Adjusting the strain along [100] under uniaxial stress to bring ZrHfBr4Cl4 (P2) to a target density

Aim: find the strain along [100] under uniaxial stress at which ZrHfBr4Cl4 (P2) has a density of 4.01 g/cm³ (tolerance 0.01 g/cm³). Method: PBE+D3(BJ), run in VASP. We are restricted to -1.5, 0, +1.5 and +3 %. Any other setting cannot be run.

First run at 0 %: 4.04 g/cm³.
The result is too high, and stretching a crystal usually lowers its density. Moved to +3 % accordingly, which gives 3.97 g/cm³.
A straight line through the last two runs reaches the target at about +1.3 %. Nearest available setting is +1.5 %, which gives 4.01 g/cm³.
That meets the target of 4.01 g/cm³ within tolerance. No further runs needed.

Each of the runs above appears in the following table, in chronological order.

| strain (%) | density (g/cm³) |
|---|---|
| 0 | 4.04 |
| 3 | 3.97 |
| 1.5 | 4.01 |